Identification of a crystal with a prescribed band gap among crystals that contain lanthanum

To identify which of 12 crystals that contain lanthanum reaches a band gap of 0.894 eV within 0.200 eV, the band gap is calculated candidate by candidate with PBEsol as implemented in FLEUR MaX-R8.1. The calculations were carried out on structures that had already been relaxed with LDA. Each candidate's mean atomic mass, already known, is given in the table below.

```
candidate           mean atomic mass (u)
La2ZnGaAg4 (R-3m)                 105.55
RbLaO2 (R-3m)                      64.09
LaYO3 (P2_1/m)                     55.16
La2O3 (P-3m1)                      65.16
La3Si2 (P4/mbm)                    94.58
LaAlO3 (R-3c)                      42.78
LaNdH6 (R-3m)                      36.15
La2ScGaO6 (P4/mmm)                 48.85
La2ZnAg4Pb (R-3m)                 122.73
La2S3 (Pnma)                       74.80
LaAgO2 (R-3m)                      69.69
KLaSn2O6 (P4/mmm)                  51.14
```

In earlier results for crystals that contain lanthanum, crystals with a higher mean atomic mass were mostly found to have a smaller band gap, and this was taken into account in choosing the next candidate.

A value of 0.000 eV is found for the first candidate, La3Si2. This result is too low, so a crystal with a lower mean atomic mass is taken next: La2S3, with a mean atomic mass of 74.80 u. It gives 0.762 eV. The target of 0.894 eV is reached within the tolerance, and the search was completed after two runs with this crystal.